Identifying a crystal with a required maximum zone-centre phonon frequency without LO shift among crystals that contain cadmium

The aim of this search is to identify, among 12 crystals that contain cadmium, one whose maximum zone-centre phonon frequency without LO shift equals 135 cm⁻¹ to within 7 cm⁻¹. Each candidate was calculated individually with GPAW at the r2SCAN level. For reference, the values of mean nearest-neighbour distance obtained in earlier calculations are summarised below for all candidates.

| candidate | mean nearest-neighbour distance (Å) |
|---|---|
| CdZnS2 (P-4m2) | 2.39 |
| CdHgS2 (P-4m2) | 2.55 |
| NaCdSb (Pnma) | 2.99 |
| Li2CdPd (Heusler) | 2.69 |
| ZnCd2Te3 (I-4m2) | 2.75 |
| Cd2Pb (antifluorite) | 3.04 |
| TaCd2SbAs4 (Pmm2) | 2.56 |
| CdAg2Au (Heusler) | 2.86 |
| CdCo (P6/mmm) | 2.62 |
| CdHg3TeS3 (P3m1) | 2.60 |
| ZnCdHgSe3 (P3m1) | 2.56 |
| ZnCdSe2 (P6_3mc) | 2.50 |

The choice of the next candidate draws on earlier results for crystals that contain cadmium, in which a larger mean nearest-neighbour distance was mostly accompanied by a lower maximum zone-centre phonon frequency without LO shift. The calculation for ZnCd2Te3, the first candidate, gives 173 cm⁻¹. Being above the target, this result points to a larger mean nearest-neighbour distance. CdAg2Au, with 2.86 Å, was therefore calculated next and gives 139 cm⁻¹. Its value matches the target of 135 cm⁻¹ within the tolerance, so this is the crystal being looked for.